A target volume per atom among crystals that contain tungsten

This section searches 16 crystals that contain tungsten for one with a volume per atom of 15.5 Å³, to within 0.3 Å³. Candidates are calculated one at a time with MS2 in GPAW.

Each candidate's mean atomic mass is known from the outset and is listed below.

| candidate | structure | mean atomic mass (u) |
|---|---|---|
| WC | NiAs type | 97.9 |
| TiAl2W | Cmmm | 71.4 |
| TiAg2WO6 | R3 | 54.3 |
| NiWSi4 | C2/m | 59.1 |
| RuWCN | Pmm2 | 77.7 |
| WN | WC type | 98.9 |
| Re2W | I4/mmm | 185.4 |
| TaW | R-3m | 182.4 |
| TiTaCo9W | P4mm | 78.6 |
| Na2TiWO6 | R3 | 37.4 |
| WSi2 | I4/mmm | 80.0 |
| Ba2NiWO6 | Fm-3m | 61.3 |
| WMo | CsCl type | 139.9 |
| WS | WC type | 108.0 |
| FeW | CsCl type | 119.8 |
| W2Si | P-31m | 131.9 |

Among crystals that contain tungsten, earlier results show that those with a higher mean atomic mass mostly also have a larger volume per atom. This trend guided the choice of candidates.

As a starting point, Na2TiWO6 is calculated, giving a volume per atom of 11.3 Å³. As this is below the target, the next candidate is FeW, whose mean atomic mass of 119.8 u is higher. Its calculation yields 13.4 Å³. The value falls short of the target, and the search therefore moves to a higher mean atomic mass. For WMo, with a mean atomic mass of 139.9 u, the result is 15.5 Å³. Since this lies within the tolerance, the crystal in question is the one sought, and the search stops after three runs.